We go through 10 crystals with the rutile structure one at a time, computing the lattice parameter a with SevenNet-0 in SevenNet, until one lands within 0.0900 Å of 4.5783 Å.

The mean atomic mass is already known for every candidate:

| candidate | mean atomic mass (u) |
|---|---|
| PbBr2 | 122 |
| NiF2 | 32 |
| SiS2 | 31 |
| VO2 | 28 |
| IrO2 | 75 |
| IrSe2 | 117 |
| PbCl2 | 93 |
| NbO2 | 42 |
| CaH2 | 14 |
| IrS2 | 85 |

Within crystals with the rutile structure, earlier results show that a higher mean atomic mass mostly means a larger lattice parameter a. The search relies on this rule for these crystals only.

1. Starting candidate IrS2. Result: 5.3060 Å.
2. That is too high, so we move to a crystal with a lower mean atomic mass: NbO2, at 42 u. It gives 5.0197 Å.
3. We need a lower value and turn to VO2, with a lower mean atomic mass of 28 u. It returns 4.5898 Å.

This is the crystal we want, and the search ends.